Finding the pressure that gives B (R-3m) a target minimum direct gap

Calculations with PBEsol, done in GPAW, are used to find the pressure at which the minimum direct gap of B (R-3m) comes to 1.61 eV, within a tolerance of 0.01 eV. For reference, the available settings are 0, 2.5, 5, 7.5 and 10 GPa, and no others.

We begin at 5 GPa, which gives 1.56 eV. That lies too low. To see how the value responds, a second run follows at 0 GPa, giving 1.66 eV. The last two points define a straight line that meets the target at about 2.5 GPa. At 2.5 GPa, the closest available setting, the value is 1.61 eV. That is close enough to the target of 1.61 eV, and the search stops here.

The following table gathers these runs in the sequence in which they were performed.

```json
[
  {"pressure (GPa)": 5, "minimum direct gap (eV)": 1.56},
  {"pressure (GPa)": 0, "minimum direct gap (eV)": 1.66},
  {"pressure (GPa)": 2.5, "minimum direct gap (eV)": 1.61}
]
```